Adjustment of pressure toward a set lattice parameter b for NiPdPt2Si4 (Pm)

This search sought the pressure giving NiPdPt2Si4 (Pm) a lattice parameter b of 3.4878 Å, within 0.0060 Å. All runs used PBE with VASP. Runs were possible only at 0, 5, 10, 15 and 20 GPa.

The first run, at 5 GPa, gave 3.5130 Å.

The value so far was too high. Since pressure usually shortens the lattice parameters, the next run used 15 GPa, which gave 3.4574 Å.

From a straight line through the last two points, the target lay at about 9.5 GPa. A run at the nearest available setting, 10 GPa, returned 3.4836 Å.

As this lay within the tolerance, the search stopped here, having used three runs.